The target is a longitudinal speed of sound of 9.762 km/s for ScN (rock salt), within 0.090 km/s. I varied the share of Sc replaced by Al and calculated each setting with PBE in Quantum ESPRESSO. Any run would have to use one of 0, 25, 50, 75 and 100 %.

I started at 75 %. That gives 10.824 km/s. The value is above the target. With a single run the direction is unclear, so I tried 100 %. That gives 11.535 km/s.

Wrong direction. At 25 %, on the other side, the result is 10.001 km/s. The change went the right way but fell short. Going on to 0 % gives 9.759 km/s. This hits the target: 0 % gives 9.759 km/s.